## Finding the biaxial strain in the (001) plane at which BP (zinc blende) reaches a target volume per atom

At what biaxial strain in the (001) plane does BP (zinc blende) reach a volume per atom of 10.92 Å³, within 0.04 Å³? Calculations with PBEsol+D3(BJ) in VASP 6.6.1 can answer that, as follows. Runs can be set up at -2.4, -1.2, 0, +1.2 and +2.4 %, but not at any setting other than these.

The first run, at −1.2 %, gives 11.10 Å³. Here it helps to recall that stretching a crystal usually gives it more volume. The value is currently too high, so the next run uses −2.4 % and gives 10.90 Å³. That falls within the tolerance around the target, which ends the search.